This section determines which pressure brings the lattice parameter c of RuO2 (rutile) to 3.0785 Å within 0.0008 Å, using PBEsol in VASP 6.6.1. Calculations are available only at 0, 3, 6 and 9 GPa.

At 3 GPa, the starting point, the value is 3.0887 Å. So far the value is too high. It is known that pressure usually shortens the lattice parameters. The next run accordingly used 9 GPa and obtained 3.0787 Å. The value falls within the tolerance, which ends the search after two runs.